Which of 11 films with (111) faces has a surface energy of 1.7 J/m², within 0.1 J/m²? We calculate the surface energy one candidate at a time with PET-MAD-S 1.6 in UPET 0.3.1. We start from the mean nearest-neighbour distance of the candidates, as found in earlier calculations.

| candidate | crystal structure | film | mean nearest-neighbour distance (Å) |
|---|---|---|---|
| LuIn3(111) | Cu3Au type | 5.2 Å | 3.0638 |
| LiAl3(111) | Cu3Au type | 16.3 Å | 2.8069 |
| InPd3(111) | Cu3Au type | 6.8 Å | 2.7908 |
| Au3Pd(111) | Cu3Au type | 9.3 Å | 2.8648 |
| Rh(111) | fcc | 4.4 Å | 2.6092 |
| Mn(111) | fcc | 14.0 Å | 2.4149 |
| TiZn3(111) | Cu3Au type | 6.7 Å | 2.6852 |
| BaF2(111) | fluorite | 10.8 Å | 2.6479 |
| Ag(111) | fcc | 7.2 Å | 2.8986 |
| Ta(111) | bcc | 4.8 Å | 2.5876 |
| Zr3Al(111) | Cu3Au type | 5.0 Å | 2.9210 |

We are guided by a trend from earlier results for films with (111) faces: a larger mean nearest-neighbour distance mostly comes with a lower surface energy. We start with Ag(111), which gives 0.9 J/m². Since the value falls short, we try TiZn3(111), whose mean nearest-neighbour distance is smaller at 2.6852 Å. It gives 1.6 J/m². This crystal is the one we were looking for, and the search ends here after two runs.